### CdS (zinc blende): share of S replaced by Se required for a given longitudinal speed of sound

At which share of S replaced by Se does the longitudinal speed of sound of CdS (zinc blende) come to 3.88 km/s, within 0.03 km/s? This is determined by calculations with PBEsol in VASP. Only 0, 25, 50, 75 and 100 % are available as settings for the runs.

The first run, at 100 %, gives 3.61 km/s. Setting 75 % was chosen next. The first run, at the end of the available range, had given a value below the target, which leaves only settings on one side. The run with 75 % gives 3.71 km/s. A straight line through the two latest points meets the target near 33 %, so 25 % is chosen. Result: 4.03 km/s. A straight line through the last two runs reaches the target at about 48 %. The nearest available setting, 50 %, gives 3.86 km/s. This is within tolerance of the target, and the search ends.